Finding the thickness of a film with (110) faces that gives GaP (zinc blende) a chosen minimum direct gap

At which thickness of a film with (110) faces does the minimum direct gap of GaP (zinc blende) reach 1.609 eV, within 0.003 eV? Calculations with PBEsol in VASP answer this. For this question the available settings are 3.8, 9.6, 15.4 and 21.1 Å. No other values can be computed.

A first run is made at 9.6 Å. It gives 1.615 eV. This lies above the target. To see which way the value moves, a second run is made at 21.1 Å, which gives 1.580 eV. Since the results at 9.6 Å and 21.1 Å are on opposite sides of the target, a run at 15.4 Å, which lies in between, follows. It gives 1.608 eV. The target of 1.609 eV is met at 15.4 Å, with a value of 1.608 eV, after three runs.